### Finding the pressure that gives MoSe2 (P6_3/mmc) a target mean nearest-neighbour distance

For MoSe2 (P6_3/mmc), the mean nearest-neighbour distance should come to 2.5111 Å, within 0.0020 Å. Calculations with PET-MAD-S 1.6+D3(BJ) in UPET determine the pressure needed. Calculations are available only at the following settings: 0, 1, 2 and 4 GPa.

At 0 GPa, the result is 2.5246 Å. The value so far is too high. Since pressure usually brings the atoms closer together, the next run moves to 2 GPa, which gives 2.5147 Å. The last step did not go far enough. At 4 GPa the result is 2.5062 Å. Neither 2 GPa nor 4 GPa gives a result within the tolerance, although the target of 2.5111 Å falls between them and no setting lies in between. Of the two, 2 GPa comes closer, with 2.5147 Å. A straight line through both results meets the target at roughly 2.8 GPa.